Using VASP with r2SCAN, we search for the share of Si replaced by Ga giving NiSi (P2_13) a lattice parameter a of 4.492 Å, within 0.001 Å. Any run has to use one of 0, 6.25, 12.5 and 25 %.

We start at 6.25 % and obtain 4.471 Å. This lies below the target. A second run at 0 % sets the direction and gives 4.465 Å. Drawing a straight line through the last two points puts the target near 28.1 %. We run the closest available setting, 25 %, and get 4.492 Å. This lies within the tolerance of the target, so the search ends after three runs.